We want the pressure that brings the volume per atom of ZnIn2Te4 (I-4) to 32.172 Å³, to within 0.200 Å³. Calculations with r2SCAN in the unnamed code are used to find it. Runs are limited to 0, 1.5, 3 and 6 GPa, and no other setting can be chosen.

We start at 0 GPa and obtain 34.326 Å³. The next run uses 3 GPa. It was chosen because the value so far is too high and because pressure lowers the volume per atom. The result is 31.547 Å³. Since the results at 0 GPa and 3 GPa bracket the target, we try 1.5 GPa, which lies between them, and get 32.765 Å³. The workflow stops here and reports that no setting reaches the target. The target of 32.172 Å³ lies between the results of the adjacent settings 1.5 GPa and 3 GPa, and neither is within the tolerance. Of the two, 1.5 GPa is closer, giving 32.765 Å³. A linear estimate between them suggests about 2.2 GPa.